Exercise: the biaxial strain in the (100) plane that gives Sr2TiSnO6 (I4/m) a chosen mean nearest-neighbour distance

The mean nearest-neighbour distance of Sr2TiSnO6 (I4/m) is to reach 2.0676 Å, within 0.0008 Å, by a suitable choice of biaxial strain in the (100) plane. Calculations with LDA in SIESTA find it. Only the settings -1.5, -1, -0.5 and 0 % can be used for runs.

At 0 %, the first run gives 2.0724 Å.
So far the result is too high, and stretching a crystal usually moves its atoms apart. This points to -1 %, which gives 2.0615 Å.
By a straight line through the last two runs, the target lies at about -0.44 %. Running -0.5 %, the closest available, yields 2.0676 Å.
The result meets the target 2.0676 Å within the tolerance, so no further run is needed.